Using UPET and PET-OMat-S, we look for the biaxial strain in the (001) plane at which the calculated volume per atom of K2NaGaAs2 (Ibam) equals 28.0 Å³, allowing a deviation of 0.1 Å³. For this task, the runs have been set up at -3, -2, -1 and 0 % and at no other settings.

A first run at -3 % gives a value of 27.2 Å³. Since the value is too low and stretching a crystal usually gives it more volume, there is no need to test settings on the other side. The next run, at -2 %, produces 27.6 Å³. A linear estimate from the last two runs puts the target at roughly -1.0 %. The nearest setting available is -1 %, which gives 28.0 Å³. The result is within the accepted tolerance, so we can stop.